The aim here is to find the biaxial strain in the (100) plane at which the effective hole mass of Mo4Se7S (Cm) equals 0.854 mₑ to within 0.007 mₑ. The calculations use PBE+D3(BJ) as implemented in VASP. Calculations are available only at 0, +0.8, +1.6 and +2.4 %.

Beginning at +1.6 %, the calculation returns 0.803 mₑ.

This is too low, and a single run does not show which direction raises it, so a second run is made at +2.4 %. It gives 0.763 mₑ.

From a linear estimate through the last two points, the target lies at about +0.58 %. The next run therefore uses +0.8 % and gives 0.852 mₑ.

This meets the target 0.854 mₑ within the tolerance, and no further run is needed.